The goal is a band gap of 1.423 eV for ZnPbI4 (P3m1), within 0.004 eV. We look for the biaxial strain in the (0001) plane that gives it. The runs use PBE+D3(BJ) in GPAW. The catch is that runs exist for -2.4, -1.2, 0, +1.2 and +2.4 % and for nothing in between.

The first run is at 0 %. It gives 1.393 eV. We are below the target. To learn which way to move, we run at -1.2 %. The result is 1.370 eV. Use the last two points for a linear estimate. That gives about +1.6 %. The available setting nearest to it is +1.2 %, with 1.411 eV. From a straight line through the last two runs, the target sits at roughly +1.9 %. Running at +2.4 %, the closest option, gives 1.423 eV. This meets the target 1.423 eV within the tolerance. No more runs are needed.